The search varies the share of In replaced by Al until the volume per atom of ScInN2 (Pmm2) matches 10.6 Å³ within 0.2 Å³, using SevenNet-l3i5 in SevenNet. Runs are possible at 0, 33.3, 66.7 and 100 % only.

At 100 %, the first calculation gives 10.1 Å³. The opening run takes the outermost setting and falls short of the target. No setting lies further out, so the next candidate is 33.3 %. It gives 11.6 Å³. A straight line through the two latest results meets the target near 78 %. The closest available setting is 66.7 %, which gives 10.9 Å³. Between the neighbouring settings 66.7 % and 100 % the result passes 10.6 Å³, yet neither setting reaches the tolerance. The search reports 66.7 % as the closest, with 10.9 Å³, and estimates from a straight line that the target lies at about 79 %.